**Screening crystals of space group Im-3 for a set value of formation energy**

The task is to find, among 9 crystals of space group Im-3, one with a formation energy of -0.388 eV/atom within 0.020 eV/atom. The formation energy is calculated with PBE in VASP, candidate by candidate. Known volume per atom of the candidates, from earlier calculations:

| candidate | volume per atom (Å³) |
|---|---|
| LaCo4P12 | 14.1 |
| NdV4Si12 | 18.0 |
| CoSb3 | 23.6 |
| CoP3 | 14.4 |
| PrFe4As12 | 17.2 |
| LaCo4Sb12 | 23.0 |
| CaCu3Pt4O12 | 11.0 |
| FeSb3 | 24.1 |
| CoAs3 | 17.7 |

The choice is guided by earlier results for crystals of space group Im-3: there, a larger volume per atom mostly means a higher formation energy.

CaCu3Pt4O12 comes first and gives -0.750 eV/atom.

Since the value is too low, we pick CoAs3, whose volume per atom is larger at 17.7 Å³. The result is -0.303 eV/atom.

A straight line through the last two results puts the target at a volume per atom of about 16.4 Å³. Of the remaining candidates, PrFe4As12 comes nearest (17.2 Å³) and gives -0.376 eV/atom.

That matches the target of -0.388 eV/atom, so this crystal is the one sought. The search ends after three runs.